## Search among crystals that contain oxygen for a crystal with a set band gap

It is to be found which of 9 crystals that contain oxygen reaches a band gap of 1.94 eV to within 0.08 eV. For this, PBE calculations in CP2K 2026.2 are run on one candidate at a time.

Values of formation energy from earlier calculations are given below for each candidate.

| candidate | formation energy (eV/atom) |
|---|---|
| NbWO5 (Amm2) | -2.378 |
| LaSc2FeO6 (R3) | -2.862 |
| AlNi2O4 (spinel) | -1.499 |
| Hf3GeO8 (Pmm2) | -2.974 |
| TaInS2O2 (Cmmm) | -1.407 |
| WSi3O8 (C2) | -2.386 |
| La2BiO2 (I4/mmm) | -2.624 |
| Sc2ZrPbO6 (Pmn2_1) | -2.954 |
| NbVTl6O8 (Amm2) | -1.509 |

In choosing candidates, use is made of earlier results for crystals that contain oxygen, in which a smaller band gap was mostly found where the formation energy was higher.

A first calculation was made for WSi3O8, giving 1.24 eV. The value is too low. The search moves to a lower formation energy. For LaSc2FeO6, with -2.862 eV/atom, the result is 1.36 eV. Since the result was too low, Hf3GeO8 was chosen next for its lower formation energy of -2.974 eV/atom. A value of 1.92 eV was obtained. The result matches the target, 1.94 eV, and this crystal is accepted. The search is completed after three runs.